Which thickness of a film with (001) faces gives MgZn (C2/m) the wanted mean nearest-neighbour distance

This search finds the thickness of a film with (001) faces that gives MgZn (C2/m) a mean nearest-neighbour distance of 2.721 Å, within 0.001 Å. Each run is a PET-MAD-S 1.6 calculation in UPET. Only the settings 4.6, 9.2, 13.8 and 18.4 Å can be computed.

Starting at 13.8 Å, the value is 2.729 Å. One run cannot show the direction for a value above the target. A run at 9.2 Å is added and gives 2.721 Å. This is within the tolerance, so the search ends.